At which biaxial strain in the (100) plane does the volume per atom of ZrSi2O6 (C222) come to 16.87 Å³, within 0.04 Å³? PET-OMAD-S calculations in UPET 0.3.1 were used to find out. The available runs covered -4.5, -3, -1.5 and 0 %, and nothing in between or beyond.

At 0 %, the initial run yielded 17.12 Å³. It was known that stretching a crystal usually gives it more volume. As the current value was too high, the search moved to -3 %, which gave 16.62 Å³. A linear estimate from the last two results put the target at about -1.5 %. The run was made at -1.5 %, the closest setting, and gave 16.90 Å³. That value lay within the tolerance, and the search was closed.